The biaxial strain in its plane at which GaSe (single layer) reaches the wanted mean nearest-neighbour distance

We looked for the biaxial strain in its plane that brings the mean nearest-neighbour distance of GaSe (single layer) to 2.4659 Å, with a tolerance of 0.0010 Å, using r2SCAN in VASP. The runs were limited to 0, +1, +2 and +4 %, so no other settings were available to us.

The run at 0 % comes out at 2.4520 Å.

Since stretching a crystal usually moves its atoms apart and our value was too low, it made sense to try +2 % next. That run gave 2.4654 Å. That lies within the tolerance of the target, so no more runs are needed.